Search among crystals of three elements for a set maximum zone-centre phonon frequency without LO shift

Which of 14 crystals of three elements has a maximum zone-centre phonon frequency without LO shift of 223.1 cm⁻¹, within 20.0 cm⁻¹? We calculate the maximum zone-centre phonon frequency without LO shift one candidate at a time with PET-OMat-S in UPET 0.3.1.

Earlier calculations already provide the bulk modulus for every candidate, listed here.

| candidate | structure | bulk modulus (GPa) |
|---|---|---|
| Zr2RuN3 | P-3m1 | 262.03 |
| ZrFe2Ge2 | I4/mmm | 153.58 |
| Nb5CN4 | I4/m | 283.92 |
| LiRuP | P-62m | 134.79 |
| TaNbW2 | P4mm | 227.85 |
| CrCo2Si | Heusler | 217.07 |
| Na2Cd3Se4 | P-43m | 32.38 |
| Al9Ni2Pt | P4/mmm | 118.36 |
| ZrNb3N4 | R-3m | 264.86 |
| ErNbC2 | R-3m | 202.31 |
| Ta3AlRu2 | P4/mmm | 188.56 |
| AlCo2Mo | Cmmm | 199.97 |
| Ga2BiAs | P3m1 | 43.01 |
| Ir3Ru2Si10 | I4/mmm | 179.54 |

Earlier results for crystals of three elements show that those with a higher bulk modulus mostly have a higher maximum zone-centre phonon frequency without LO shift. This guides the choice of candidates.

The calculation for Al9Ni2Pt, the first candidate, yields a maximum zone-centre phonon frequency without LO shift of 362.6 cm⁻¹. To bring the value down, the next candidate has a lower bulk modulus. This is Ga2BiAs at 43.01 GPa, giving 221.1 cm⁻¹. With 221.1 cm⁻¹, Ga2BiAs reaches the target of 223.1 cm⁻¹ after two runs.